I ask at which share of Ga replaced by In the volume per atom of GaAs (zinc blende) reaches 24.2 Å³, within 0.3 Å³, and answer this with PBEsol calculations in GPAW 26.7.0. Calculations were feasible at 0, 25, 50, 75 and 100 % and at no other setting.

The initial run at 50 % gives a value of 25.5 Å³.

The value so far exceeds the target. To find the right direction, I make a second run at 25 % and find 24.2 Å³. This matches the target of 24.2 Å³ within the tolerance, so I stopped the search after two runs.